The task is to find, among 15 crystals of space group Cmmm, a crystal whose density of states near the Fermi level is 0.444 states/eV per atom, to within 0.030 states/eV per atom. Each candidate is calculated in turn with LDA in SIESTA 5.4.2. These calculations start from structures that had been relaxed with PBEsol, not with the method used for the values themselves.

We start from the mean atomic mass, which is known for all candidates. It is listed here:

| candidate | mean atomic mass (u) |
|---|---|
| RhIrO4 | 60 |
| Al4CoCu2Pt | 61 |
| HfTiC | 79 |
| TiNb | 70 |
| NbCrS4 | 46 |
| NbWSe4 | 99 |
| MnCo2Pd5 | 88 |
| Fe2CoPt | 91 |
| CrPbO4 | 54 |
| TiAl2 | 34 |
| TiNbGe2 | 72 |
| Fe4Co5Pt | 71 |
| MnFePdPt | 103 |
| WSiO4 | 46 |
| Co3Pd | 71 |

Since earlier results for crystals of space group Cmmm show that a higher mean atomic mass mostly goes with a higher density of states near the Fermi level, we can use the mean atomic mass to guide the choice.

Our first choice is NbCrS4, and its density of states near the Fermi level turns out to be 0.551 states/eV per atom.

Too high. TiAl2, with a lower mean atomic mass of 34 u, comes next. It yields 0.440 states/eV per atom.

That is close enough to 0.444 states/eV per atom, and the search ends with this crystal.